The target is a minimum direct gap of 1.57 eV, within 0.10 eV, among 12 crystals that contain aluminium. Calculations with SCAN in GPAW 26.7.0 were done for one candidate at a time. The geometries come from an earlier relaxation with PBEsol.

The mean atomic mass of each candidate is already known and is listed in the table below.

```
candidate     structure  mean atomic mass (u)
Al2BP3             Imm2                    26
Al3SbAs2           P3m1                    59
Al2GaInSbAs3       Amm2                    73
CaZrAl2O6        P4/mmm                    28
AlCuO2         P6_3/mmc                    31
GaAlN2            I-42d                    31
Al5InAs6           Pmm2                    58
Al2SbAs           P-4m2                    63
ScAl2InN4            Pm                    34
Al2HgS4             I-4                    55
LaLuAl2O6           R32                    46
AlInCu2O4         P-3m1                    42
```

Among crystals that contain aluminium, previous results show that the minimum direct gap is mostly smaller where the mean atomic mass is higher, so the choice was guided by the mean atomic mass.

For the first candidate, Al2SbAs, the minimum direct gap is 0.99 eV. The result falls short of the target, so Al2HgS4 was chosen for its lower mean atomic mass (55 u). It gives 2.65 eV. The last two results give a linear estimate of about 60 u for the mean atomic mass. Among those left, Al3SbAs2 comes nearest at 59 u, and its result is 1.09 eV. Based on a straight line through the last two results, the mean atomic mass needed is about 58 u. The closest remaining candidate is Al5InAs6 (58 u), giving 1.55 eV. Since this is within the tolerance, the search ended here with the crystal that was being looked for, having needed four runs.